Selecting from crystals of space group R3 that contain oxygen by elastic constant C44

We are given 9 crystals of space group R3 that contain oxygen. We look for one whose elastic constant C44 equals 60 GPa to within 2 GPa. Each candidate is calculated separately with MACE-MPA-0 in MACE. We already know the volume per atom for every candidate from earlier calculations. They are collected in the following table.

```
candidate,volume per atom (Å³)
SrSc2SnO6,13.37
Gd2AlGaO6,12.15
Li2BiSbO6,12.35
TiCd2SnO6,12.91
Cu3PO4F3,15.43
Mn2BiSbO6,12.94
LuAl2GaO6,10.14
ScCuSn2O6,12.49
SrAl2SnO6,11.13
```

Earlier results for crystals of space group R3 that contain oxygen show a trend. Those with a larger volume per atom mostly have a lower elastic constant C44. We use this to guide the choice.

We start with Li2BiSbO6. The calculation gives 3 GPa. That value is too low. A smaller volume per atom should help, so we try LuAl2GaO6 (10.14 Å³). The result is 88 GPa. From the last two points, a straight line predicts a volume per atom of roughly 10.87 Å³. The nearest remaining crystal is SrAl2SnO6, with 11.13 Å³. It yields 61 GPa. The tolerance is met. We have found the crystal after three runs.